### Screening crystals of space group P4/mmm that contain sulfur for a given Debye temperature

Among 8 crystals of space group P4/mmm that contain sulfur, which one has a Debye temperature of 502.2 K, within 9.0 K? PBEsol calculations in Quantum ESPRESSO are run for one candidate at a time. The mean atomic mass of each candidate is already known:

| candidate | mean atomic mass (u) |
|---|---|
| Hg2SeS | 128.1 |
| Cd3SnS4 | 73.0 |
| CaMgS2 | 32.1 |
| Sr2SeS | 71.6 |
| Mg2SeS | 39.9 |
| Ca2TeS | 60.0 |
| Ba2SeS | 96.4 |
| Ca2SeS | 47.8 |

For crystals of space group P4/mmm that contain sulfur, earlier results indicate that the Debye temperature is mostly lower where the mean atomic mass is higher. The search uses this to decide which candidate to try.

The search starts with Ca2SeS. The result is 388.0 K.

Too low, so the search moves to a lower mean atomic mass. CaMgS2 has 32.1 u and gives 503.0 K.

This is the one that was looked for, with the target of 502.2 K met.